### Screening of crystals of space group C2/m for a chosen band gap

Target: a band gap of 4.21 eV, within 0.10 eV. Candidates: 10 crystals of space group C2/m. Each is calculated in turn with GLLB-SC in GPAW. Structures were not relaxed in this step. They had been relaxed beforehand with PBE+D3(BJ). The mean atomic mass is available for all candidates. The table shows it.

```
candidate  mean atomic mass (u)
ZnCd2Cl6                     56
Hf2TiS6                      66
ZrHf2S6                      71
ZrSeS                        67
TeO3                         44
BiSbSe3                     114
Zr2Hf3S10                    69
BiSbTe3                     143
BiSbS3                       85
ScAuCl4                      64
```

Guide for the search: earlier results for crystals of space group C2/m. In these, the band gap is mostly smaller where the mean atomic mass is higher. The search starts with ZrSeS. The calculated band gap is 1.13 eV. The last result is too low. A crystal with a lower mean atomic mass is next. This is TeO3, with a mean atomic mass of 44 u. It gives 4.14 eV. The tolerance is met. This crystal is the result of the search.